# Search among crystals of space group I4_1/a for a target minimum direct gap

To find which of 11 crystals of space group I4_1/a has a minimum direct gap of 3.1 eV within 0.1 eV, I calculated the candidates one by one with r2SCAN in the unnamed plane-wave code. For reference, the candidates and their formation energy, known from earlier calculations, are:

```
candidate  formation energy (eV/atom)
MoPbO4                        −1.9772
CaWS4                         −1.0914
HfTiO4                        −3.5478
CaMoO4                        −2.7558
MgMoO4                        −2.4226
SrMoO4                        −2.7735
BaMoO4                        −2.7621
CaWO4                         −2.8763
AgIO4                         −0.1642
SrWS4                         −1.1799
NbO2                          −2.7910
```

To choose among the candidates, I relied on earlier results for crystals of space group I4_1/a: in these, the minimum direct gap is mostly smaller where the formation energy is higher.

The first candidate is SrMoO4, whose minimum direct gap comes out as 4.2 eV.

The value is above the target. Moving to a higher formation energy, I calculated MoPbO4, whose formation energy is −1.9772 eV/atom, and found 3.1 eV.

That is within the tolerance of the target, and I stopped the search at this crystal.